Which of 12 crystals of two elements comes to a minimum direct gap of 2.95 eV, give or take 0.20 eV? To find out, PBEsol calculations in CP2K are run for one candidate at a time. The crystal structures used here had been relaxed beforehand with r2SCAN. What is known beforehand is the mean atomic mass of each candidate, as given below.

| candidate | mean atomic mass (u) |
|---|---|
| WO3 (P4/ncc) | 58.0 |
| CaF2 (rutile) | 26.0 |
| SiC (P6_3mc) | 20.0 |
| In2O3 (Pbca) | 55.5 |
| CaF2 (P6_3/mmc) | 26.0 |
| AgP2 (P2_1/c) | 56.6 |
| ZnF2 (rutile) | 34.5 |
| Ta2O5 (I4/mmm) | 63.1 |
| Si3Ge2 (C2/m) | 45.9 |
| HgP4 (P2_1/c) | 64.9 |
| SrF2 (fluorite) | 41.9 |
| Nb2O5 (Pmmn) | 38.0 |

For crystals of two elements, earlier calculations indicate that where the mean atomic mass is higher, the minimum direct gap is mostly smaller. This trend steers the search.

1. Starting with CaF2 (rutile), the calculation gives 6.68 eV.
2. Since the result lies above the target, the next candidate should have a higher mean atomic mass. The crystal Si3Ge2, with 45.9 u, gives 0.74 eV.
3. The last two results, taken on a straight line, point to a mean atomic mass of about 38.5 u, so Nb2O5 is chosen, whose mean atomic mass of 38.0 u is closest among those left. It gives 2.87 eV.

The value is close enough to the target of 2.95 eV, so the search ends with this crystal.